For Al2Ga2SiO8 (C2/m), the biaxial strain in the (001) plane is sought at which the minimum direct gap equals 2.984 eV to within 0.020 eV. The runs were made in SIESTA with PBEsol. The crystal structures had been relaxed with PBE before these calculations were made. The choice of setting is confined to -1.6, -0.8, 0, +0.8 and +1.6 %, as runs cannot be performed anywhere else.

A first run was made at 0 %, giving 3.102 eV. This value is too high, and from a single run the direction of the correction cannot be told, so a second run was made at -0.8 %. It gave 3.209 eV. According to a straight line through the last two points, the target lies at about +0.88 %. A run at the nearest setting, +0.8 %, yielded 2.988 eV. This agrees with the target of 2.984 eV within the tolerance. The search is therefore completed, after three runs.